Finding the biaxial strain in the (001) plane that gives LaPd3 (Cu3Au type) a chosen mean nearest-neighbour distance

At which biaxial strain in the (001) plane does the mean nearest-neighbour distance of LaPd3 (Cu3Au type) equal 2.8681 Å, within 0.0070 Å? Calculations with PET-OMAD-S in UPET settle it. Settings are fixed in advance. They are -3.6, -2.4, -1.2 and 0 %, and runs are possible at these only.

First run: at −1.2 %, the value is 2.8845 Å. So far the result is too high. Since stretching a crystal usually moves its atoms apart, the search moves to −2.4 %. That run gives 2.8495 Å. Settings −2.4 % and −1.2 % are adjacent. One result lies above 2.8681 Å and the other below. Neither falls within the tolerance. The search stops here. The nearest result is 2.8845 Å, from −1.2 %. A straight-line estimate for the target is about −1.8 %.